**Searching crystals that contain zinc for a chosen effective hole mass**

Which of 11 crystals that contain zinc has an effective hole mass of 0.22 mₑ, within 0.03 mₑ? The effective hole mass is calculated with PBEsol in Quantum ESPRESSO, one candidate at a time. Earlier calculations already give the band gap of each candidate. The table below lists them.

| candidate | structure | band gap (eV) |
|---|---|---|
| MgZnO2 | P-6m2 | 1.2 |
| BaZn2P2 | P-3m1 | 0.5 |
| K3ZnH5 | I4/mcm | 3.5 |
| MgZn2CdS4 | R3m | 1.6 |
| Zn7SeS6 | Imm2 | 1.8 |
| ZnCd4Te5 | R3m | 0.6 |
| MgZn3CdTe5 | R3m | 0.9 |
| ZnPb3Se2S2 | Cm | 0.7 |
| MgZn4SeS4 | R3m | 1.6 |
| Zn3SeS2 | I-4m2 | 1.7 |
| ZnIn2Se4 | I-4 | 0.9 |

Past calculations on crystals that contain zinc point to a trend. A larger band gap mostly comes with a larger effective hole mass. This guides the choice of candidates.

Starting with ZnPb3Se2S2, we get 0.58 mₑ. That is too high, so the next candidate should have a smaller band gap. The choice is BaZn2P2, whose band gap is 0.5 eV. It gives 0.21 mₑ. This crystal matches 0.22 mₑ closely enough. The search is over.